## Matching a required ionisation energy within a set of films that contain magnesium

Our goal is a crystal with an ionisation energy of 5.4 eV, allowing 0.1 eV either way. There are 12 films that contain magnesium to choose from, and each calculation, done with HSE06@PBE in GPAW, covers one of them. The structures used here were relaxed beforehand with r2SCAN. Here is the band gap of each candidate, taken from earlier calculations.

| candidate | crystal structure | film | band gap (eV) |
|---|---|---|---|
| MgS(001) | rock salt | 12.9 Å | 3.81 |
| MgHfIn2O6(11-20) | P-3m1 | 7.0 Å | 3.37 |
| Mg2PCl(11-20) | P-6m2 | 13.4 Å | 2.33 |
| MgSiO3(0001) | R-3 | 9.1 Å | 5.40 |
| MgTe2(110) | Pa-3 | 5.0 Å | 1.76 |
| Mg2SeS(100) | Pmmn | 3.8 Å | 2.90 |
| NaMgSb(001) | P4/nmm | 7.6 Å | 1.80 |
| Mg3ZnCd2Te6(010) | Cm | 13.6 Å | 2.49 |
| KMgBi(100) | P4/nmm | 9.7 Å | 0.99 |
| MgCd2C3N6(010) | C2/m | 10.3 Å | 3.39 |
| MgZn2Te3(100) | Imm2 | 6.5 Å | 2.47 |
| Mg2Cd2HgTeSe4(100) | C2 | 9.7 Å | 1.87 |

To choose the next candidate, we use a trend from earlier results for films that contain magnesium: where the band gap is larger, the ionisation energy is mostly higher too.

First up is Mg2SeS(100), with a result of 6.1 eV. Since the result exceeds the target, the next candidate has a smaller band gap. This is Mg2Cd2HgTeSe4(100) (1.87 eV), which gives 6.3 eV. This time the rule of thumb failed: Mg2Cd2HgTeSe4(100) took us further from the target. The band gap alone does not decide the outcome. Since the result exceeds the target, the next candidate has a smaller band gap. This is MgTe2(110) (1.76 eV), which gives 5.5 eV. That matches the target of 5.4 eV, so the search ends with this crystal.